Tuning the change in volume per atom of Al4O5 (Cmcm) by pressure

The task is to locate the pressure at which Al4O5 (Cmcm) reaches a change in volume per atom of -2.58 %, with a tolerance of 0.30 %. Calculations were done with PBEsol in the unnamed plane-wave code. Runs are available only at 2.5, 5, 7.5 and 10 GPa.

The first run, at 2.5 GPa, gives -1.97 %.

Run one was made at the end of the range and returned too high a value. That leaves settings on one side only. 7.5 GPa comes next and gives -5.19 %.

Between 2.5 GPa and 7.5 GPa the target is crossed. A run at 5 GPa gives -3.68 %.

Since the results for 2.5 GPa and 5 GPa enclose the target of -2.58 % and both lie outside the tolerance, no available setting works. Of the two, 2.5 GPa is closer, giving -1.97 %. A straight line between them meets the target near 3.4 GPa.